At which thickness of a film with (100) faces does KAg2AsO4 (I-42m) reach an electron affinity of 4.72 eV, within 0.02 eV? We answer this with PBEsol calculations in the unnamed plane-wave code. Any run has to use one of 5.9, 8.8, 11.8 and 14.7 Å.

The first run, at 14.7 Å, gives 4.81 eV. Since the opening run used a limiting setting and its value was too high, only one side is left to try. Running 11.8 Å next gives 4.73 eV. That is close enough to the target of 4.72 eV, and the search stops here.